# Searching crystals with the zinc-blende structure for a target maximum zone-centre phonon frequency without LO shift

Which of 8 crystals with the zinc-blende structure has a maximum zone-centre phonon frequency without LO shift of 285 cm⁻¹, within 9 cm⁻¹? The maximum zone-centre phonon frequency without LO shift is calculated with PBEsol+D3(BJ) in SIESTA 5.4.2 for one candidate at a time.

The table below lists the mean nearest-neighbour distance of every candidate, taken from earlier calculations.

| candidate | mean nearest-neighbour distance (Å) |
|---|---|
| MgTe | 2.77 |
| PbSe | 2.94 |
| GaP | 2.35 |
| ZnSe | 2.44 |
| HgSe | 2.66 |
| GaN | 1.94 |
| GaAs | 2.44 |
| InP | 2.54 |

Among crystals with the zinc-blende structure, a larger mean nearest-neighbour distance mostly goes with a smaller value of maximum zone-centre phonon frequency without LO shift, according to earlier results. The search makes use of this.

For GaP, the first candidate, the calculation gives 373 cm⁻¹.

Too high a value calls for a larger mean nearest-neighbour distance, so InP (2.54 Å) follows. It gives 311 cm⁻¹.

From a linear estimate, the target corresponds to a mean nearest-neighbour distance of about 2.62 Å. The search continues with HgSe, whose mean nearest-neighbour distance of 2.66 Å is nearest, and obtains 160 cm⁻¹.

Taken together with the rule that guided the search, the results so far place the mean nearest-neighbour distance of the wanted crystal between 2.54 Å and 2.66 Å. None of the untried candidates has a mean nearest-neighbour distance in that interval, so the search ends here after three runs. The closest result was that of InP, at 311 cm⁻¹.